Dependence of the mean nearest-neighbour distance of BaAg2As2 (I4/mmm) on strain along [100] under uniaxial stress

At which strain along [100] under uniaxial stress does the mean nearest-neighbour distance of BaAg2As2 (I4/mmm) come to 2.841 Å, within 0.001 Å? This is determined from PBEsol calculations carried out in CP2K 2026.2. Calculations can be carried out only at 0, +1.5, +3 and +4.5 %.

The search begins at 0 %, where the value is 2.844 Å. The search began at an extreme of the available settings. The value obtained there was too high, which leaves only settings on one side. Of these, +3 % is taken next and gives 2.836 Å. The straight line through the two most recent results meets the target at roughly +1.1 %. At +1.5 %, the nearest setting that can be used, the calculation gives 2.840 Å. Since this is within the tolerance, the search terminates here, having required three runs.